Screening crystals that contain ruthenium by net spin moment per atom

Target: a net spin moment per atom of 0.953 μB, give or take 0.040 μB. Candidates: 14 crystals that contain ruthenium. Method: PBE in VASP, one crystal per run.

For every candidate, the density of states near the Fermi level is available from earlier calculations. They are listed below.

| candidate | structure | DOS within 0.2 eV of the Fermi level (states/eV per atom) |
|---|---|---|
| CoNiRu2 | P-6m2 | 1.1 |
| MnNi3Pt3Ru | P4mm | 1.2 |
| Co5Ru | P2/m | 1.4 |
| Ca2NbRuO6 | P4/mmm | 0.2 |
| Al2Cu3Ru3 | R-3m | 0.7 |
| CoNiRu | P3m1 | 1.5 |
| Y2AlRuO6 | Fm-3m | 0.3 |
| Ru4SiPb | P-6m2 | 1.4 |
| Ca2RuSnO6 | I4/m | 0.4 |
| MnCo2RuGe2 | P-3m1 | 0.4 |
| Ca2RuSnO6 | P4/mmm | 0.3 |
| TiAlRu | I4mm | 0.9 |
| Ca2TiRuO6 | I4/m | 0.3 |
| AlFeNiRu | F-43m | 0.8 |

The choice is guided by earlier results for crystals that contain ruthenium, in which a higher density of states near the Fermi level mostly meant a larger net spin moment per atom.

First candidate: Ca2RuSnO6 (I4/m). Its net spin moment per atom comes out at 0.200 μB. The result is below the target, so we move to a higher density of states near the Fermi level. MnNi3Pt3Ru has 1.2 states/eV per atom and gives 0.934 μB. So this is the crystal we were looking for.